Which thickness of a film with (010) faces brings the work function of Ga (Cmce) to 4.2 eV, give or take 0.1 eV? The calculations below, done with LDA in SIESTA, settle it. Keep in mind that calculations could only be done for 3.8, 7.6, 11.5 and 15.3 Å.

The first run, at 15.3 Å, gives 4.7 eV. With the first run at the end of the range already too high, the search could only move one way. Running 11.5 Å gave 4.6 eV. Since the change was in the right direction but too small, 7.6 Å comes next, with 4.5 eV. Right direction, not far enough. Going further to 3.8 Å gives 4.2 eV. That matches 4.2 eV within tolerance, so the search is done.